**Screening crystals that contain oxygen for a given band gap**

Which of 16 crystals that contain oxygen has a band gap of 4.14 eV, within 0.20 eV? I calculate the band gap one candidate at a time with LDA in VASP. Before these calculations, all structures were relaxed with r2SCAN.

Each candidate's mean atomic mass is known in advance. The table gives it.

```
candidate    structure  mean atomic mass (u)
TaInO4            P2/c                  60.0
SiO2            rutile                  20.0
BaMgC2O6          R-3m                  28.2
Sr2ZrTiO6         I4/m                  41.0
KZr2AlO6          Amm2                  34.5
K2TaSbO6         Fm-3m                  47.7
SiGeO4              P2                  27.5
KLaHf2O6          Amm2                  63.1
Si2SnO6           C222                  30.1
ZrTiV2O8            P1                  30.7
SiGeO4            Fmmm                  27.5
Ba2LuCu3O6      P4/mmm                  61.4
Ba2CaTi3O9       P-3m1                  40.2
Ba2VInO6        P4/mmm                  53.6
Lu2Ti2O7         Fd-3m                  50.7
Sr2Ca2BiSbO       I4mm                  86.0
```

For crystals that contain oxygen, earlier results show mean atomic mass and band gap mostly moving in opposite directions: a higher mean atomic mass usually means a smaller band gap. I pick candidates accordingly.

The search begins with ZrTiV2O8, with a band gap of 0.00 eV.

Too low. I pick SiGeO4 (P2), with a lower mean atomic mass of 27.5 u, and get 4.25 eV.

This is the crystal I was looking for, so the search ends here.